# Finding the biaxial strain in the (100) plane that gives ScTaPb2O6 (Amm2) a wanted volume per atom

Question: at what biaxial strain in the (100) plane is the volume per atom of ScTaPb2O6 (Amm2) equal to 14.53 Å³, within 0.04 Å³? Method: PBE calculations with VASP. The choice is limited to 0, +1.5, +3 and +4.5 %, the only settings at which runs can be made.

The first run, at 0 %, gives 14.24 Å³.
The value is too low. Since stretching a crystal usually gives it more volume, the next setting to try is +3 %, which gives 14.81 Å³.
A linear estimate from the last two runs points to about +1.5 %, so we run at +1.5 %, the closest setting, and get 14.52 Å³.
That is close enough to 14.53 Å³, so we stop.